## Selecting a candidate by effective electron mass from crystals of three elements

Target: an effective electron mass of 0.474 mₑ, within 0.010 mₑ, among 8 crystals of three elements. Each candidate is calculated in turn with AM05 in Elk. Structures used here had been relaxed beforehand with PBEsol. From earlier calculations, the band gap of each candidate is:

| candidate | band gap (eV) |
|---|---|
| AlInAs2 (P-4m2) | 0.70 |
| Sr3SeO2 (P-3m1) | 1.59 |
| Na5Li3O4 (P-43m) | 2.81 |
| MgTiO3 (cubic perovskite) | 1.78 |
| CsRb3F4 (Pm-3m) | 5.40 |
| CuAgCl2 (P-4m2) | 0.43 |
| ScInN2 (R-3m) | 1.83 |
| Na4H3Cl (Pm-3m) | 3.31 |

Earlier results for crystals of three elements show that those with a larger band gap mostly have a larger effective electron mass. This guides the choice of candidates.

The first candidate is Sr3SeO2, and its effective electron mass comes out as 0.455 mₑ. Next, MgTiO3, picked for its larger band gap of 1.78 eV because the last value was too low. It returns 0.322 mₑ. MgTiO3 goes against the rule of thumb, showing that band gap does not fully determine the result. Further candidates follow. Next, Na4H3Cl, picked for its larger band gap of 3.31 eV because the last value was too low. It returns 0.481 mₑ. That matches the target of 0.474 mₑ, and the search ends after three runs.